### Lattice parameter a of WMoO6 (Amm2) as a function of pressure

This search looks for the pressure that gives WMoO6 (Amm2) a lattice parameter a of 7.588 Å, with a tolerance of 0.003 Å. All runs use MACE-MPA-0 in MACE. The available settings are limited to 0, 1.5, 3, 4.5 and 6 GPa.

The search starts at 0 GPa, which gives 7.617 Å. So far the value was too high. The next setting, 1.5 GPa, lies on the side indicated by the fact that pressure usually shortens the lattice parameters. Its result was 7.603 Å. A linear estimate points to roughly 3.1 GPa, so the next run is at the nearest setting, 3 GPa. It gives 7.588 Å. This is within the tolerance. The search ends after three runs.